The biaxial strain in the (0001) plane at which the band gap of MgWN2 (P6_3/mmc) reaches 1.453 eV, within 0.050 eV, is sought here by calculations with HSE06 in VASP. The settings considered here are restricted to -1, 0, +1 and +2 %.

An initial run is made at 0 % and results in 1.577 eV. The result exceeds the target. A second run, at +2 %, is needed to establish the direction, and it gives 1.135 eV. From a straight line through the two most recent results, the target is expected at about +0.6 %. The run is made at +1 %, the nearest available setting, and gives 1.343 eV. The search therefore ends without a suitable setting. Although 1.453 eV is bracketed by the results for 0 % and +1 %, neither is close enough. +1 % comes nearest, giving 1.343 eV. By linear interpolation, the target would be reached at about +0.5 %.